Task: find the share of O replaced by S at which the volume per atom of Mg3ZnO4 (Cmmm) reaches 14.0 Å³, within 0.4 Å³. Calculations use PBEsol in GPAW. Calculations are restricted to the settings 0, 25, 50, 75 and 100 %.

Run 1 at 25 %: 11.4 Å³. Since the value is too low and one run does not show the trend, the next run is at 75 %. Result: 16.3 Å³. By a linear estimate the target lies at about 52 %. The nearest setting, 50 %, is run next and gives 13.7 Å³. The search ends here, since the result is close enough to the target. Total: three runs.